### Which strain along [0001] under uniaxial stress gives AlBiO3 (R3c) the wanted band gap

The band gap of AlBiO3 (R3c) is to be brought to 2.80 eV (tolerance 0.01 eV) by varying the strain along [0001] under uniaxial stress. Each run uses PBEsol in GPAW. Runs can be set up at -2.4, -1.2, 0, +1.2 and +2.4 %. Intermediate settings are not possible.

First run at +1.2 %: 2.86 eV. Result too high, direction unknown from one point. Run at +2.4 % gives 2.88 eV. The last two runs, joined by a straight line, put the target near -2.4 %. At -2.4 %, the nearest setting, the result is 2.77 eV. From a linear estimate through the last two points, the target lies at about -1.1 %. The nearest setting available is -1.2 %, which gives 2.79 eV. The target was 2.80 eV, and this result is within tolerance. Done.